We want a band gap of 1.04 eV for AlAs (zinc blende), within 0.01 eV. The setting to change is the thickness of a film with (110) faces. All runs are PBE+D3(BJ) calculations in CP2K. Only a fixed set of settings can be used. These are 4.1, 8.1, 12.2 and 16.2 Å.

The first run, at 8.1 Å, gives 1.16 eV. The result is too high, and one run cannot tell us which way to move. At 16.2 Å we get 1.04 eV. It is within the tolerance. So two runs were enough to reach the target.